Problem: at which biaxial strain in the (001) plane does the in-plane stress of La2WO6 (I-42m) reach -2.56 GPa, to within 0.20 GPa? This is answered by calculations with PBEsol in VASP. Calculations can only be run at the following settings: -2, -1, +1 and +2 %.

Starting at +1 %, the calculation gives 1.18 GPa. The current result is too high. Given that more stretching needs more tensile stress, -2 % is the sensible next choice, and it yields -2.44 GPa. The result agrees with the target of -2.56 GPa within the tolerance, so no further runs are needed.